Band gap across crystals that contain hafnium: progress toward a match

The question for this part of the work was which of 11 crystals that contain hafnium reaches a band gap of 2.5 eV, within 0.2 eV. We answered it with r2SCAN calculations in VASP 6.6.1, one candidate after another. All calculations start from structures that had previously been relaxed with PBEsol. Below, each candidate appears with its mean atomic mass, which was available from the outset.

| candidate | structure | mean atomic mass (u) |
|---|---|---|
| BaZrHfSnO6 | Fmm2 | 62.2 |
| Hf3Zn | Pmm2 | 150.2 |
| Zr2HfTiO8 | I-4 | 44.7 |
| HfTaO4 | P-4m2 | 70.6 |
| Zr2Hf2TiN5 | R-3m | 65.7 |
| ZrHfNb2O8 | Pmm2 | 48.6 |
| ZrHf2GeO8 | Pm | 54.1 |
| ZrHfN2O | Cm | 62.7 |
| Sc2HfO5 | Cmc2_1 | 43.5 |
| HfTi2Pb3O9 | Cmmm | 69.3 |
| HfCoNiSi2 | P4_2/mmc | 70.5 |

For crystals that contain hafnium, previous results indicate that the band gap tends to be smaller where the mean atomic mass is higher, and the choice of the next candidate followed this trend. A first calculation, for HfTaO4, yielded a band gap of 0.0 eV. The result was too low. We therefore chose a candidate with a lower mean atomic mass, Sc2HfO5 with 43.5 u, and obtained 5.3 eV. A straight line through the last two results puts the target at a mean atomic mass of about 57.8 u. Of the remaining candidates, ZrHf2GeO8 comes nearest with 54.1 u, and it gave 3.5 eV. Following a straight line through the previous two results, we looked for a mean atomic mass near 60.0 u. The best match left was BaZrHfSnO6, with 62.2 u, and it gave 3.4 eV. Since the value lay above the target, the next candidate was HfTi2Pb3O9, which has a higher mean atomic mass of 69.3 u, and its calculation returned 2.5 eV. With this result the sought crystal had been found, and no further candidates were examined.